Among 10 films that contain indium, the search is for a crystal with a surface energy of 1.7 J/m², within 0.1 J/m², and the candidates are taken one by one and calculated with SevenNet-l3i5 using SevenNet. For each of the candidates, the mean nearest-neighbour distance is known from previous calculations, as summarised in the table that follows.

```
candidate,crystal structure,film,mean nearest-neighbour distance (Å)
Al2InN3(110),Cmc2_1,4.9 Å,1.8880
InN(001),rock salt,16.3 Å,2.3270
GaInBi2(001),P4_2/nmc,4.9 Å,2.9681
MgGaIn2(110),I-4m2,4.4 Å,3.0837
InAlN2(11-20),P3m1,10.0 Å,1.9370
ScInO3(0001),R-3,9.6 Å,2.0819
Sc6In2O(111),Fm-3m,15.4 Å,2.4270
ScGa2InO6(10-10),P-3m1,8.6 Å,1.9717
In2CO(11-20),P3m1,7.4 Å,2.1445
YScInN3(110),I4mm,9.4 Å,2.2572
```

Among films that contain indium, a larger mean nearest-neighbour distance has mostly gone together with a lower surface energy in earlier results, which provides a guide for the search.

The search opens with MgGaIn2(110), for which the surface energy comes to 0.4 J/m². Because the value is below the target, Al2InN3(110) is tried next, since its mean nearest-neighbour distance of 1.8880 Å is smaller. It returns 1.7 J/m². It follows that this is the crystal being looked for, found after two runs.